Searching among crystals that contain boron for a given formation energy

Among 11 crystals that contain boron, one is sought whose formation energy equals -0.874 eV/atom to within 0.040 eV/atom. Candidates are calculated one by one with PBEsol in Quantum ESPRESSO. Values of the mean nearest-neighbour distance from earlier calculations are given below for all candidates.

| candidate | structure | mean nearest-neighbour distance (Å) |
|---|---|---|
| BSbN2 | R3m | 1.729 |
| AlBN2 | P3m1 | 1.641 |
| ZrHfB2 | P4/mmm | 2.413 |
| TaNbB2 | Amm2 | 2.135 |
| B2PN | Pmc2_1 | 1.690 |
| GaB2Sb3 | Imm2 | 2.325 |
| B6PN5 | Cm | 1.597 |
| Ga3BN4 | P-43m | 1.746 |
| Cr3GaB4 | Pmmm | 1.947 |
| CaB6 | Pm-3m | 1.861 |
| MnCoB2 | P2_1/m | 1.952 |

Earlier results for crystals that contain boron show that those with a larger mean nearest-neighbour distance mostly have a higher formation energy. This guides the choice.

The first candidate is BSbN2. Its formation energy comes out as 0.244 eV/atom. The result exceeds the target. The next candidate should have a smaller mean nearest-neighbour distance, and B6PN5, at 1.597 Å, is chosen. It yields -0.879 eV/atom. This crystal is the one sought, and the search ends.